### How to tune the volume per atom of MgZnO2 (P3m1) through the biaxial strain in the (0001) plane

Here we search for the biaxial strain in the (0001) plane that gives MgZnO2 (P3m1) a volume per atom of 11.82 Å³, to within 0.02 Å³. The calculations are done with PBEsol, using Quantum ESPRESSO 7.5. We cannot choose any setting we like here. The only ones we can run are -2, -1, 0, +1 and +2 %.

Our first calculation is at -1 %, and the result is 11.72 Å³. Let us use what we know from physics. The current value is too low, and stretching a crystal usually gives it more volume. That points us toward 0 %, and the calculation gives 11.83 Å³. We have reached 11.82 Å³ within the tolerance, and the search ends here.